Which strain along [11-20] under uniaxial stress brings the mean nearest-neighbour distance of PdTe2 (CdI2 type) to 2.717 Å, within 0.001 Å, was established by successive PET-MAD-S 1.6 calculations with UPET. Only the settings -4.5, -3, -1.5 and 0 % can be examined, as the runs are restricted to these values.

The value obtained at 0 %, the starting point, is 2.726 Å. Because stretching a crystal usually moves its atoms apart, a result that is too high points to the side of the range where −3 % lies, and the run at that setting gave 2.712 Å. From the last two runs, a linear estimate puts the target at roughly −1.9 %. The closest setting that can be used is −1.5 %, where the value is 2.717 Å. This is close enough to the target of 2.717 Å, and the search ended after three runs.